# Locating the pressure at which Ge3Sn3As8 (R-3m) attains a required volume per atom

At which pressure does the volume per atom of Ge3Sn3As8 (R-3m) come to 25.256 Å³ within 0.040 Å³? This was determined from a series of PBE calculations performed with the unnamed code. Runs are available at 0, 0.5, 1 and 2 GPa and at no other settings.

The initial setting of 1 GPa results in 25.021 Å³. Given that pressure lowers the volume per atom, and that the value found so far is too low, the search continues at 0 GPa. The result there is 25.480 Å³. A linear estimate based on the last two points places the target near 0.49 GPa. We therefore ran at 0.5 GPa, the closest setting available, and obtained 25.245 Å³. This lies within the tolerance, and the search ends here.